Finding the pressure at which Ta2O5 (I4/mmm) reaches a target lattice parameter c

For Ta2O5 (I4/mmm), which pressure brings the lattice parameter c to 9.2508 Å, within 0.0200 Å? We calculate it with PBEsol, using ABINIT 10.8.3. The available runs are at 0, 2.5, 5 and 7.5 GPa only.

At 0 GPa the result is 9.5972 Å. The value so far is too high. Since pressure usually shortens the lattice parameters, the next setting to try is 5 GPa, and it gives 9.3777 Å. Drawing a line through the last two points puts the target near 7.9 GPa. We take 7.5 GPa, the closest option, and get 9.2603 Å. That is within the tolerance, so the search stops here.